# Strain along [110] under uniaxial stress as a means of setting the transverse strain of Li2MnFeO4 (I-4m2)

We determine the strain along [110] under uniaxial stress at which the transverse strain of Li2MnFeO4 (I-4m2) reaches 0.622 % to within 0.050 %, using PET-OMat-S calculations in UPET 0.3.1. No settings other than -2, -1, +1 and +2 % were included in the calculations.

At −1 %, the first run returns 0.272 %. The result to date is too low. It is established that a crystal that is stretched in one direction usually shrinks across it, so the search continues with −2 %, for which a value of 0.596 % is obtained. The target is reproduced within the tolerance, and the search terminates at this point.